My aim was to find the share of Ti replaced by Sr for which the lattice parameter c of Ti (hcp) comes to 4.6703 Å with an accuracy of 0.0050 Å. I did this with HSE06 in the unnamed plane-wave code. Only 0, 2.08, 3.12 and 5.56 % could be used as settings in my runs.

At 2.08 %, where I began, the value came out as 4.6511 Å. The value was below the target, but with only one run I did not know in which direction to change the setting. I therefore tried 0 % next and got 4.6273 Å. A linear estimate from the last two runs put the target at about 3.8 %. I could not use that value exactly, so I ran 3.12 % instead and obtained 4.6677 Å. That is close enough to the target of 4.6703 Å, and the search ended after three runs.